One candidate at a time, LDA calculations in SIESTA give the band gap of 12 crystals that contain calcium until one reaches 1.579 eV, within 0.100 eV.

The formation energy of every candidate is known from earlier calculations and listed below.

| candidate | structure | formation energy (eV/atom) |
|---|---|---|
| Ca2SnO4 | Pbam | -2.923 |
| CaMg14W | P-6m2 | 0.171 |
| Ca2TaBiO6 | I4/m | -2.878 |
| Ca2SbI | P3m1 | -1.446 |
| Ca2ScTaO6 | Fm-3m | -3.596 |
| Ca2MgSe3 | P-3m1 | -1.908 |
| Ba3CaRu2S9 | P-3m1 | -1.316 |
| Ca2TaO4 | Cmce | -3.396 |
| CaSn3 | Cu3Au type | -0.494 |
| Ca2In2O5 | Ima2 | -2.535 |
| CaSi2 | R-3m | -0.478 |
| CaZrN2 | R-3m | -2.180 |

Earlier results for crystals that contain calcium show that a higher formation energy mostly goes with a smaller band gap. This guides the choice.

First up: Ca2TaBiO6. Result: 2.460 eV. The last result is above the target, so the search moves to a higher formation energy. Ca2MgSe3, with -1.908 eV/atom, gives 2.116 eV. Joining the last two results by a straight line points to a formation energy of roughly -0.394 eV/atom. CaSi2 lies nearest with -0.478 eV/atom and yields 0.000 eV. A straight line through the last two results puts the target at a formation energy of about -1.545 eV/atom. Closest among those left is Ca2SbI (-1.446 eV/atom), which gives 1.632 eV. That matches 1.579 eV within the tolerance, so this is the crystal.